At which biaxial strain in the (0001) plane does the minimum direct gap of W2Mo2SeS7 (P3m1) reach 1.198 eV, within 0.030 eV? Calculations with PBE+D3(BJ) in VASP 6.6.1 are used to find out. Runs can be performed at -2, -1, 0, +1 and +2 % and at no other settings.

The first run, at 0 %, gives 1.071 eV. Since the value is too low and one run cannot indicate the direction, +2 % is tried next and gives 0.826 eV. The last two runs, joined by a straight line, meet the target near -1.0 %. Of the available settings, -1 % is closest. It gives 1.209 eV. This meets the tolerance. The search is complete.